**Finding the biaxial strain in the (0001) plane that gives Mg2ZnCdO4 (P3m1) a target density**

We look for the biaxial strain in the (0001) plane at which Mg2ZnCdO4 (P3m1) has a density of 4.72 g/cm³, within 0.01 g/cm³, using PBEsol calculations in VASP. Calculations are available only at the following settings: -1.2, 0, +1.2 and +2.4 %.

The search begins at +1.2 %, with a result of 4.62 g/cm³. The value so far is too low. Since stretching a crystal usually lowers its density, the next run moves to 0 %, which gives 4.67 g/cm³. From the last two runs, a linear estimate gives about −1.2 %. The closest available setting, −1.2 %, yields 4.72 g/cm³. Here the result meets the tolerance, and the search ends.